Out of 12 crystals that contain fluorine, we want the one with a density of 2.8 g/cm³, within 0.1 g/cm³. Calculations use PBEsol in VASP 6.6.1 and treat one candidate at a time.

Below is the mean atomic mass of each candidate, known before the search starts.

\begin{tabular}{lrr}
\hline
candidate & structure & mean atomic mass (u) \\
\hline
SnF2 & fluorite & 52.24 \\
YAlF6 & P4/mmm & 28.73 \\
LiAgF2 & C2/m & 38.20 \\
Li3OF & Pm-3m & 11.16 \\
BaSr3F8 & R-3m & 46.01 \\
LiPF6 & R-3 & 18.99 \\
SrHF & P4/nmm & 35.88 \\
NbNF & Cmmm & 41.97 \\
Mg2NF & R3m & 20.40 \\
SrCdF4 & R-3m & 46.00 \\
KAlAgF5 & Pmmm & 33.62 \\
RbIF2 & R-3m & 62.59 \\
\hline
\end{tabular}

For crystals that contain fluorine, earlier results suggest a simple rule: a higher mean atomic mass usually means a higher density. We let this rule steer the search.

1. We start with SrCdF4 and obtain 5.3 g/cm³.
2. The value exceeds the target. Next is LiPF6, with a lower mean atomic mass, namely 18.99 u. The calculation gives 2.9 g/cm³.

We have found the crystal we were looking for, after two runs.